**Picking one of the crystals that contain sulfur by its minimum direct gap**

We have 13 crystals that contain sulfur. We want one with a minimum direct gap of 0.61 eV, give or take 0.08 eV. Each candidate is calculated in turn, using r2SCAN+rVV10 in the unnamed plane-wave code.

From earlier calculations, we have the following values of volume per atom.

```
candidate,volume per atom (Å³)
ScGe2SbS5 (P3m1),21.2
As4Te4SeS (P2/m),26.1
Mg2PbSe2S (P-3m1),22.1
CdS (Cmcm),21.6
PbS (rock salt),26.2
GaS (P6_3mc),21.6
Al4TeSe2S (P3m1),25.7
Be4CdSe2S3 (R3m),17.3
Li12Ga4SO11 (Amm2),10.6
Cd2Hg2SeS3 (R3m),26.1
HgSO4 (F-43m),24.8
AgGaS2 (P3m1),18.6
Be4S3O (P-43m),12.2
```

We can use a trend seen in crystals that contain sulfur. Those with a larger volume per atom mostly have a smaller minimum direct gap.

First up: Be4CdSe2S3. We get a minimum direct gap of 2.54 eV. Since the value exceeds the target, the next candidate should have a larger volume per atom. This is PbS, at 26.2 Å³, which yields 0.59 eV. So this is the crystal that matches the target of 0.61 eV. The search ends.